We search for the biaxial strain in the (010) plane that brings the volume per atom of MgCd5S6 (Cm) to 24.3 Å³, with a tolerance of 0.1 Å³. Each run uses r2SCAN+rVV10 in the unnamed plane-wave code. The calculations can be set up for the following settings and no others: -3.6, -2.4, -1.2 and 0 %.

At 0 %, the first calculation yields 24.6 Å³.

So far the result is too high. We know that stretching a crystal usually gives it more volume. This points to −1.2 % as the next setting, which gives 24.3 Å³.

The result lies within the tolerance, and the target of 24.3 Å³ is met after two runs.